Which of the crystals that contain tin has the wanted maximum zone-centre phonon frequency without LO shift

Among 8 crystals that contain tin, which has a maximum zone-centre phonon frequency without LO shift of 263.03 cm⁻¹? We accept a deviation of 4.00 cm⁻¹. The maximum zone-centre phonon frequency without LO shift comes from HSEsol calculations in the unnamed plane-wave code, one candidate at a time.

The candidates and their known mean atomic mass are as follows.

| candidate | structure | mean atomic mass (u) |
|---|---|---|
| CdSnS2 | P4/mmm | 74 |
| InAuSn | half-Heusler | 144 |
| Fe2PtSn | F-43m | 106 |
| InCuSn | half-Heusler | 99 |
| Fe2CoSn | F-43m | 72 |
| Ti3Sn | Cu3Au type | 66 |
| InNiSn | half-Heusler | 97 |
| NiPd2Sn | P4/mmm | 98 |

Earlier results on crystals that contain tin show mean atomic mass and maximum zone-centre phonon frequency without LO shift moving in opposite directions in most cases. So a higher mean atomic mass points to a lower maximum zone-centre phonon frequency without LO shift. First comes CdSnS2, with a result of 194.15 cm⁻¹. The value is too low. Next comes Ti3Sn, whose mean atomic mass is lower, at 66 u. It gives 264.18 cm⁻¹. The target was 263.03 cm⁻¹, and this crystal meets it. We stop after two runs.